Search among crystals that contain silicon for a specified density

For a set of 10 crystals that contain silicon, a candidate with a density of 8.2 g/cm³, within 0.3 g/cm³, was sought. The calculations were performed with VASP and r2SCAN, one candidate at a time. The table below summarizes the mean atomic mass of the candidates, which was known prior to the search.

```
candidate     structure  mean atomic mass (u)
RuSi              P2_13                  64.6
HfTi2VSi8            Pm                  45.8
PtIrSi2              Pm                 110.9
Co5Ni2Si2Ge2       P3m1                  55.8
Si14GePb          P-42m                  42.1
Si2Ge3SnN8           Pm                  36.1
SiO2               C2/m                  20.0
Ni3PdPt2Si3        Amm2                  84.1
Si3Ge5             Pmm2                  55.9
Si11C5               Pm                  23.1
```

Among crystals that contain silicon, a higher mean atomic mass has been found in earlier results to go mostly with a higher density, and the selection was guided accordingly. A value of 4.9 g/cm³ was obtained for the first candidate, Si2Ge3SnN8. Since the value fell short of the target, RuSi, with a higher mean atomic mass of 64.6 u, was calculated next, yielding 8.2 g/cm³. With this value, the crystal sought was found, and no further candidates were examined.